Which of these 16 crystals of space group R3m has a minimum optical phonon frequency of 107.20 cm⁻¹, give or take 10.00 cm⁻¹? We go through them one by one, computing the minimum optical phonon frequency with rVV10 in the unnamed code. To start with, this is the bulk modulus of each candidate from earlier calculations:

| candidate | bulk modulus (GPa) |
|---|---|
| WS2 | 59.9 |
| WO2 | 111.7 |
| SnSb2Te2Se2 | 35.9 |
| GeBi2Te2S2 | 33.8 |
| Sc2TeSe2 | 35.5 |
| GaInSe2 | 29.4 |
| WTe2 | 40.5 |
| BiSbTeSe2 | 38.2 |
| InSbSe3 | 37.7 |
| InBiS3 | 39.1 |
| MoSe2 | 50.0 |
| WSe2 | 51.3 |
| ReTeS | 46.0 |
| In2TeSe | 25.9 |
| ReSeS | 45.5 |
| GeSb2S4 | 39.6 |

Among earlier results for crystals of space group R3m, those with a higher bulk modulus mostly have a higher minimum optical phonon frequency, so that is what guides the choice here.

Beginning with In2TeSe, we get a minimum optical phonon frequency of 34.35 cm⁻¹. We're below the target, so we pick InSbSe3, whose bulk modulus of 37.7 GPa is higher. That gives 43.14 cm⁻¹. The value is too low. The next choice is therefore MoSe2, which has a higher bulk modulus of 50.0 GPa, and its result is 157.83 cm⁻¹. A straight line through the last two results puts the target at a bulk modulus of about 44.6 GPa. Among the candidates left, ReSeS comes nearest with 45.5 GPa, and it gives 155.92 cm⁻¹. The value lies above the target. A crystal with a lower bulk modulus should help, so BiSbTeSe2 (38.2 GPa) is next, giving 45.53 cm⁻¹. Following a straight line through the last two results lands at a bulk modulus near 42.3 GPa. WTe2, at 40.5 GPa, is the nearest remaining match, and it gives 116.22 cm⁻¹. That settles it: this crystal is the one we were looking for.